Goal: a minimum direct gap of 0.437 eV, within 0.100 eV, among 12 crystals of space group I-4m2. Method PBEsol, program VASP 6.6.1, one crystal per run.

Known values of volume per atom from previous calculations, per candidate:

```
candidate	volume per atom (Å³)
Mg5TeS4	24.40
NbSi2BiO8	11.54
AlGa4As4N	20.03
Zn2HgTe3	30.04
ZrHfSi2O8	10.81
Cd3Hg2S5	25.10
Zn2HgTe2Se	28.06
B3AsP2	12.22
ZrHfS4	22.74
NbAlSi2O8	9.72
Y2VPO8	12.54
ScAl2N3	11.67
```

The choice of candidates relies on earlier results for crystals of space group I-4m2, in which a larger volume per atom has mostly come with a smaller minimum direct gap. Began with ZrHfSi2O8, which gives 5.166 eV. Above target. The next candidate, Zn2HgTe3, has a larger volume per atom of 30.04 Å³ and returns 0.393 eV. Accepted as the crystal looked for. Total: two runs.